# Computational screening of point defects in crystals that contain carbon by defect formation energy

Using UPET with PET-OMat-S, defect formation energy is calculated candidate by candidate to find which of 11 point defects in crystals that contain carbon reaches 5.1 eV within 0.2 eV. Previously calculated values of the outward shift of the neighbours for all candidates are collected in the table that follows.

```
candidate  crystal structure                                                    defect  mean outward shift of neighbours (Å)
Hf2CN                 P4/mmm        Hf vacancy (next to 4 C and 2 N), cell of 31 atoms                                 0.071
C                   P6_3/mmc                               C vacancy, cell of 47 atoms                                 0.123
NbSiC2                  P3m1                Nb vacancy (site 2 of 2), cell of 31 atoms                                 0.102
Hf2Mo2C3                 R3m                 C vacancy (site 1 of 3), cell of 27 atoms                                −0.033
Si8Ge3C5                 P-4                 C vacancy (site 4 of 4), cell of 31 atoms                                 0.091
Si3Ge2C                   Cm                Si vacancy (site 3 of 6), cell of 35 atoms                                −0.358
Ti2Ta3C5                C2/m                 C vacancy (site 3 of 3), cell of 29 atoms                                 0.082
MoSi2C3                 P3m1                 C vacancy (site 5 of 6), cell of 47 atoms                                −0.244
HfTiCN                   R3m                              Ti vacancy, cell of 27 atoms                                 0.104
NbW2CN2                 P3m1  C-on-N antisite (next to 3 Nb and 3 W), cell of 24 atoms                                −0.007
Ta6CN2                  P312           C-on-N antisite (site 1 of 2), cell of 27 atoms                                 0.002
```

Within point defects in crystals that contain carbon, previous results link a larger outward shift of the neighbours mostly to a higher defect formation energy. The next candidate is chosen with this in mind. For the C vacancy in Hf2Mo2C3, the first candidate, the calculated defect formation energy is 1.7 eV. Next is the C vacancy in C, whose outward shift of the neighbours of 0.123 Å is larger. Its result is 5.2 eV. This crystal is the one sought, and the search ends after two runs.